Which shear strain between [100] and [001] brings the minimum direct gap of Ga4P3N (P-4m2) to 0.887 eV, within 0.006 eV? r2SCAN calculations in the unnamed plane-wave code give the answer. We can run at 0, +2.25, +4.5 and +6.75 % only.

At 0 %, the first run gives 0.906 eV.

Because the first run already sits at the end of the available range and its result is too high, the search continues on the one remaining side with +2.25 %, which yields 0.889 eV.

The result is within tolerance, which ends the search after two runs.